### Searching among crystals of space group R3 for a target band gap

Which of these 9 crystals of space group R3 has a band gap of 3.528 eV, within 0.050 eV? We calculate the band gap with PBE+D3(BJ) in VASP, one candidate at a time. The crystal structures were relaxed beforehand with a different method, PBE.

We do know one thing in advance: the mean atomic mass of each candidate, listed below.

| candidate | mean atomic mass (u) |
|---|---|
| Ga3InO6 | 42 |
| ZnCdSiGeO6 | 37 |
| Si3Ge3N8 | 30 |
| AlGa2InO6 | 38 |
| Al3InO6 | 29 |
| Cd2SiGeO6 | 42 |
| Al2GaInO6 | 33 |
| Zn4SiGeSn2O12 | 40 |
| Zn2GeSnO6 | 42 |

The search is guided by a trend seen in earlier results for crystals of space group R3, where a higher mean atomic mass mostly goes with a smaller band gap.

Our first calculation is for Si3Ge3N8, with a result of 2.833 eV.

The result is below the target, so the next candidate should have a lower mean atomic mass. We take Al3InO6, whose mean atomic mass is 29 u, and get 3.510 eV.

That is within the tolerance, so this crystal is the one we wanted.